Among 8 crystals with the half-Heusler structure that contain selenium, one with a minimum direct gap of 2.61 eV, within 0.07 eV, was sought. Each candidate was calculated in turn with r2SCAN in VASP 6.6.1.

Known values of mean atomic mass for the candidates are listed below.

```
candidate  mean atomic mass (u)
ZrSeO                     62.06
KNaSe                     47.02
RbAgSe                    90.77
RbNaSe                    62.48
RbCuSe                    76.00
RbLiSe                    57.13
CeSeO                     78.36
CsNaSe                    78.29
```

In earlier results for crystals with the half-Heusler structure that contain selenium, those with a higher mean atomic mass mostly had a smaller minimum direct gap, and this trend guided the search. CeSeO was taken as the first candidate. Its minimum direct gap was 1.18 eV. Since the value was too low, RbLiSe was calculated next, as its mean atomic mass of 57.13 u was lower. The result was 2.63 eV. The search ended here, since this crystal was the one being looked for.